### Finding the strain along [110] under uniaxial stress that gives CuRh2O4 (spinel) a wanted transverse strain

We want the transverse strain of CuRh2O4 (spinel) to come to 0.3 %, within 0.1 %, by changing the strain along [110] under uniaxial stress. Calculations with PET-OMat-S in UPET show when it does. Keep in mind that runs can be done at -1.5, -0.75, +0.75 and +1.5 % and nowhere in between.

At +0.75 %, the first result is -0.3 %. So far the result is too low. We know that a crystal that is stretched in one direction usually shrinks across it, so we move to -1.5 % and get 0.6 %. From the last two runs, a linear estimate puts the target at about -0.75 %. At -0.75 %, the nearest available setting, the result is 0.3 %. That is close enough to 0.3 %, so we stop.

The runs described above appear below in the same order as they were made.

```
strain (%)  transverse strain (%)
0.75                         -0.3
-1.5                          0.6
-0.75                         0.3
```